Calculations with PET-MAD-S 1.6 in UPET, one candidate at a time, are used to find which of 11 crystals that contain zirconium has a formation energy of −1.46 eV/atom, within 0.06 eV/atom.

For each candidate, the mean nearest-neighbour distance is available from earlier calculations, as listed here.

```
candidate,mean nearest-neighbour distance (Å)
Zr2HfTiN4 (Cccm),2.22
ZrTi3N4 (I4/mmm),2.15
Zr3In2Pb3N2 (P-4m2),2.50
ZrTiNbN3 (Imm2),2.17
Zr3WMo2N6 (P3m1),2.23
Zr4GeAs7 (Pm),2.73
Zr3Hf5Si8 (Pm),2.57
Zr2CN (Fd-3m),2.32
ZrIn2F6 (C2/m),2.13
ZrHfSiGe (Pmm2),2.72
Zr2VCN2 (P3m1),2.20
```

For crystals that contain zirconium, earlier results suggest that the formation energy tends to be higher when the mean nearest-neighbour distance is larger. We let this guide the search. Our first choice is Zr3WMo2N6, which gives −0.93 eV/atom. This is too high, so we turn to a crystal with a smaller mean nearest-neighbour distance: ZrIn2F6, with 2.13 Å. It gives −3.07 eV/atom. The linear estimate from the last two results is a mean nearest-neighbour distance of about 2.21 Å. We take Zr2VCN2, whose mean nearest-neighbour distance of 2.20 Å is nearest, and obtain −1.45 eV/atom. Since this crystal meets the target, the search is finished after three runs.